# Searching among crystals of space group I4/mmm that contain aluminium for a given longitudinal speed of sound

Among 12 crystals of space group I4/mmm that contain aluminium, one is sought whose longitudinal speed of sound equals 5.6 km/s to within 0.1 km/s. Candidates are calculated one by one with PET-OMat-S in UPET 0.3.1.

Listed below is the mean atomic mass, already available, for each candidate.

| candidate | mean atomic mass (u) |
|---|---|
| TaAl2Pt | 107 |
| Ti2AlAg | 58 |
| Mn2Al | 46 |
| Al2CoCu | 44 |
| AlCo2Cu2 | 54 |
| Al4Co2AgRu | 54 |
| YAl8Ru4 | 55 |
| Al2Fe | 37 |
| ZrAl3 | 43 |
| Al8CoNiPt2Ru4 | 70 |
| Hf2Nb2AlN5 | 64 |
| AlCu8 | 59 |

The choice is guided by earlier results for crystals of space group I4/mmm that contain aluminium. In these, a higher mean atomic mass mostly accompanies a lower longitudinal speed of sound.

For the first candidate, Mn2Al, the calculated longitudinal speed of sound is 7.6 km/s.

To bring the value down, a candidate with a higher mean atomic mass is taken: Al8CoNiPt2Ru4, at 70 u. The result is 6.0 km/s.

This is too high, so a crystal with a higher mean atomic mass is next: TaAl2Pt, with 107 u. It gives 4.1 km/s.

The search ends without a match. From the results so far and the rule guiding the search, the wanted crystal should have a mean atomic mass between 70 u and 107 u. None of the untried candidates falls in that interval. The closest result was that of Al8CoNiPt2Ru4, at 6.0 km/s.